Adjusting strain along [100] under uniaxial stress to reach a chosen mean nearest-neighbour distance in CoNi2Pd (C2/m)

The task was to determine at which strain along [100] under uniaxial stress CoNi2Pd (C2/m) has a mean nearest-neighbour distance of 2.5166 Å to within 0.0009 Å. I answered it with PBE runs in VASP 6.6.1. The available settings are limited to -1, 0, +1 and +2 %, and I have no runs at any other value.

The first run, at 0 %, gave 2.5142 Å.

The value so far is too low. Since stretching a crystal usually moves its atoms apart, I moved to +1 %, which gave 2.5187 Å. This search stops without a setting that meets the tolerance. The target of 2.5166 Å falls between the results of the adjacent settings 0 % and +1 %, and neither is close enough. The best available is +1 %, which gave 2.5187 Å. A linear estimate between them places the target at about +0.5 %.